This section records a search among 13 crystals that contain calcium for one with a band gap of 2.141 eV, within 0.200 eV. Each candidate was calculated in turn with r2SCAN in GPAW. Before the calculations, the crystal structures had been relaxed with PBE.

For all candidates, the mean atomic mass was known beforehand. It is listed here.

```
candidate   structure  mean atomic mass (u)
CaFeCoAs2       I-4m2                  60.9
CaSnB2O6          R-3                  27.6
CaLiGaF6        P-31c                  25.6
CaTi2PbO6        I4mm                  43.9
CaPd2P2        I4/mmm                  63.0
Ca2TaBiO6        I4/m                  56.6
SrCaTi2O6        P4mm                  31.9
CaMgCuS3        P-62m                  37.4
CaLuAl4Ge4       P2/m                  61.3
CaTi2PbO6        Pmm2                  43.9
Ca2ZnGe3H2         Pm                  45.7
CaHfS3            R32                  62.9
CaCl2            Pnnm                  37.0
```

For crystals that contain calcium, earlier results indicate that a higher mean atomic mass mostly goes with a smaller value of band gap, and I chose the candidates with this in mind.

I started with CaLuAl4Ge4, which gives 0.000 eV.

That is too low, so I turned next to a crystal with a lower mean atomic mass: Ca2ZnGe3H2, whose mean atomic mass is 45.7 u. It gives 0.000 eV.

The result lies below the target, so the next candidate was SrCaTi2O6, with a lower mean atomic mass of 31.9 u. Its result is 2.228 eV.

This meets the target: SrCaTi2O6 gives 2.228 eV, after three runs in all.